Target: change in volume per atom of 2.45 % ± 0.20 % among 13 point defects in crystals that contain sulfur. Candidates are calculated one by one with MACE-MPA-0+D3(BJ) in MACE.

Known distances to the site's neighbours of the candidates, from earlier calculations:

\begin{tabular}{lrrr}
\hline
candidate & crystal structure & defect & mean distance to neighbours (Å) \\
\hline
Zn3CdS4 & P3m1 & Ga-doped, cell of 32 atoms & 2.30 \\
As2S3 & P2\_1/c & 4.17\% Br & 2.77 \\
ZnIn2S4 & R3m & 25\% Sb & 2.93 \\
Bi2S3 & R-3m & 16.7\% Sb & 2.99 \\
Mo2SeS3 & P-6m2 & Nb-doped, cell of 36 atoms & 2.51 \\
Mo4SeS7 & Pm & Cr-doped, cell of 24 atoms & 2.33 \\
Sn4Se3S5 & Pm & 12.5\% Nb & 2.54 \\
Zn3SeS2 & P3m1 & 12.5\% N & 1.98 \\
GaInS2 & P-6m2 & 12.5\% Cd & 2.58 \\
Sb2SeSI2 & Pmn2\_1 & Si-doped, cell of 24 atoms & 2.30 \\
GeS2 & Ibam & Al-doped, cell of 36 atoms & 2.27 \\
ZrHfSeS3 & P3m1 & Te-doped, cell of 24 atoms & 2.90 \\
MoSeS & Cm & P-doped, cell of 24 atoms & 2.41 \\
\hline
\end{tabular}

Among point defects in crystals that contain sulfur, a larger distance to the site's neighbours has mostly gone with a larger change in volume per atom in earlier results. The search uses this to pick candidates.

1. First candidate: As2S3 with 4.17% Br, change in volume per atom 1.03 %.
2. To bring the value up, ZnIn2S4 with 25% Sb is chosen for its larger distance to the site's neighbours (2.93 Å). Result: 6.03 %.
3. Linear estimate: target near distance to the site's neighbours 2.82 Å. Te-doped ZrHfSeS3, at 2.90 Å, is closest among those left and gives 2.43 %.

That is within the tolerance around the target of 2.45 %, so this crystal is the answer. The search took three runs.